### Mn2FeNi (P4/mmm): mean nearest-neighbour distance against strain along [110] under uniaxial stress

The strain along [110] under uniaxial stress is sought at which Mn2FeNi (P4/mmm) has a mean nearest-neighbour distance of 2.479 Å, with a tolerance of 0.001 Å. Calculations with MEAM in LAMMPS decide the question. Only the settings -2.25, -1.5, -0.75 and 0 % can be computed.

The search begins at −0.75 %, where the value obtained is 2.471 Å. Present result: too low. Relevant relation: stretching a crystal usually moves its atoms apart. Next setting: 0 %. Result at 0 %: 2.479 Å. The result lies within the tolerance, so the search ends here.